Adjusting the share of Sb replaced by P to reach a set mean nearest-neighbour distance in ScSb (rock salt)

At which share of Sb replaced by P does the mean nearest-neighbour distance of ScSb (rock salt) come to 2.63 Å, within 0.01 Å? This was determined from PBEsol calculations performed in VASP 6.6.1. Runs are available at 0, 25, 50, 75 and 100 % and at no other settings.

The search started at 50 %, where the value obtained was 2.78 Å. The result lies above the target. To establish the trend, a second point was calculated at 100 %, giving 2.63 Å. The result is within the tolerance, and no further runs were needed. In total the search took two runs.